Here, 10 crystals that contain potassium are candidates, and the task is to find one whose formation energy is −0.8805 eV/atom, within 0.0900 eV/atom. Formation energy is calculated for each in turn with r2SCAN in VASP.

Earlier calculations give the mean nearest-neighbour distance for each candidate, as listed below.

| candidate | mean nearest-neighbour distance (Å) |
|---|---|
| KCuP (P6_3/mmc) | 2.636 |
| KTl2Bi3S6 (C2/m) | 2.931 |
| KTaO2 (P6_3/mmc) | 2.271 |
| K2TeBrF6 (Fm-3m) | 2.392 |
| KTa2AgS6 (Cmmm) | 2.525 |
| KGe2Br5 (I4/mcm) | 2.679 |
| CsKAl2F8 (P-4m2) | 1.886 |
| KMgNbWO6 (F-43m) | 2.126 |
| K3NaCuCl6 (R-3m) | 2.663 |
| K2TaNbO6 (C2) | 2.101 |

For crystals that contain potassium, earlier results indicate that the formation energy is mostly higher where the mean nearest-neighbour distance is larger, which informs the choice of candidate.

1. Starting with KMgNbWO6, the formation energy comes out as −2.3708 eV/atom.
2. KCuP follows, as its mean nearest-neighbour distance of 2.636 Å is larger and the last result was too low. The result is −0.3164 eV/atom.
3. From a linear estimate through the last two results, the target lies near a mean nearest-neighbour distance of 2.496 Å. The closest remaining candidate is KTa2AgS6, at 2.525 Å, giving −0.8612 eV/atom.

This matches the target of −0.8805 eV/atom within the tolerance, and after three runs the crystal sought has been found.